# Selection by volume per atom among crystals of space group Pm

From a set of 12 crystals of space group Pm, a crystal with a volume per atom of 30.01 Å³, within 0.50 Å³, is to be found by successive PBE calculations with GPAW 26.7.0. The table below lists the previously known mean atomic mass of each candidate.

| candidate | mean atomic mass (u) |
|---|---|
| Pd2Ir2Si3Ge | 94 |
| ZrTiW2Si4 | 77 |
| SiGe2Sn | 73 |
| ZrNb3Si4 | 60 |
| Si3GeSn2N8 | 36 |
| Hg2Pb2Se3S | 136 |
| MgZn3O4 | 36 |
| NiPtSiGe | 89 |
| Si3Ge5C4 | 41 |
| Ti2NiPtSi4 | 58 |
| HfTa3Si4 | 104 |
| Nb4W3Mo | 127 |

Candidates are selected on the basis that, for crystals of space group Pm, earlier results mostly link a higher mean atomic mass with a larger volume per atom.

1. Calculation of the first candidate, NiPtSiGe, gives 14.59 Å³.
2. A higher mean atomic mass is sought next because the value is too low, and Hg2Pb2Se3S, with a mean atomic mass of 136 u, gives 30.12 Å³.

This crystal is therefore the one sought, and the search was ended after two runs.